### Searching crystals that contain nickel for a target formation energy

Among 12 crystals that contain nickel, we seek one with a formation energy of -0.200 eV/atom, allowing a deviation of 0.020 eV/atom. Each candidate is calculated separately with PBE, using the unnamed plane-wave code. Each candidate's mean atomic mass was already known, and these values are collected below.

```
candidate,mean atomic mass (u)
Ni2Cu5 (R-3m),62.2
CoNi2Cu3Rh2 (Fmm2),71.6
MnFe2Co2NiPdPt (R3m),80.6
Ni3Ag2Ru5 (Cmmm),89.7
CoNi2Ru (C2/m),69.3
CoNiPdWSi8 (R3m),52.7
NiOs3Sb3As5 (Pm),114.1
Fe2Ni5Rh (Pmmm),63.5
Fe3Ni5B4 (Pm),42.0
NiCuRu (Fmm2),74.4
NiAg (P4/mmm),83.3
AlNiCu2 (F-43m),53.2
```

For crystals that contain nickel, earlier results show that the mean atomic mass and the formation energy mostly rise together, with a higher mean atomic mass usually meaning a higher formation energy. This pattern guided which candidates were tried.

Calculating MnFe2Co2NiPdPt first yields a formation energy of 0.064 eV/atom. To bring the value down, the search turns to Ni2Cu5, which has a lower mean atomic mass of 62.2 u. Its result is 0.008 eV/atom. Being above the target, this calls for a lower mean atomic mass. The next candidate is therefore Fe3Ni5B4, whose mean atomic mass of 42.0 u leads to -0.249 eV/atom. The last two results, joined by a straight line, point to a mean atomic mass of about 45.9 u. Since CoNiPdWSi8 comes nearest among those left, with 52.7 u, it is calculated next and gives -0.205 eV/atom. This crystal is the one that was looked for, and the search stopped here.